The task is to find the biaxial strain in the (11-20) plane that brings the strain normal to the plane of Si2PbC3 (P6_3mc) to -0.891 %, within 0.100 %, using PET-OMat-S in UPET. Before guessing, remember that the setting can only be -3, -1.5, +1.5 and +3 %, because those are the runs we are able to do.

The first run, at +3 %, gives -1.103 %.

Here is the reasoning. The value is too low, and a crystal that is stretched in a plane usually gets thinner across it. Following that, we pick +1.5 % and get -0.607 %. Here the target, -0.891 %, is bracketed by +1.5 % and +3 %, and there is nothing available in between. Neither result is close enough. +3 % comes nearest, at -1.103 %. Interpolating linearly, the target would sit at roughly +2.4 %.